**Locating a crystal with a specified maximum zone-centre phonon frequency without LO shift among crystals of space group P3m1 that contain sulfur**

Of 10 crystals of space group P3m1 that contain sulfur, the aim was to identify one with a maximum zone-centre phonon frequency without LO shift of 328.1 cm⁻¹, to within 5.0 cm⁻¹. The maximum zone-centre phonon frequency without LO shift was obtained with PET-OMat-S+D3(BJ) in UPET, candidate by candidate. The search made use of the mean atomic mass, known for every candidate, as listed in the following table.

| candidate | mean atomic mass (u) |
|---|---|
| MgZn2Cd3S6 | 57.05 |
| Ga4In4Se5S3 | 76.83 |
| In4TeSeS2 | 91.25 |
| CdHgSeS | 106.01 |
| Cd3TeSeS | 95.98 |
| Zn3TeS2 | 64.64 |
| GeSn4Se5S5 | 73.51 |
| Zn3CdSe2S2 | 66.33 |
| ZrSnSe2S2 | 72.00 |
| Al4TeSe2S | 53.19 |

Among crystals of space group P3m1 that contain sulfur, earlier results had shown that a higher mean atomic mass was mostly accompanied by a lower maximum zone-centre phonon frequency without LO shift. I used this to choose the next candidate.

The calculation for Ga4In4Se5S3, the first candidate, gave 303.1 cm⁻¹. The result was too low. A candidate with a lower mean atomic mass was therefore chosen, ZrSnSe2S2 at 72.00 u, and it gave 325.8 cm⁻¹. It was thus the crystal the search had aimed at, and no further candidates were examined.